## Finding the pressure that gives LaTaP2Cl2 (R-3m) a target density

For LaTaP2Cl2 (R-3m) we ask which pressure gives a density of 5.661 g/cm³ within 0.030 g/cm³. The answer comes from a series of PBE calculations carried out in the unnamed plane-wave code. Only 0, 2, 4 and 6 GPa can be chosen as settings for a run.

Our first calculation is at 6 GPa. It gives 5.936 g/cm³.

So far the result is too high. We know that pressure raises the density, and this tells us which side to move to. The next setting is 2 GPa, and it gives 5.560 g/cm³.

From the last two runs, a straight line suggests 3.1 GPa. We take the nearest available setting, 4 GPa, and obtain 5.728 g/cm³.

Between 2 GPa and 4 GPa there is no further setting to try, and neither of them comes within the tolerance of the target, even though 5.661 g/cm³ lies between their results. The closer one is 4 GPa, giving 5.728 g/cm³. Drawing a straight line between the two results, the target is reached at about 3.2 GPa.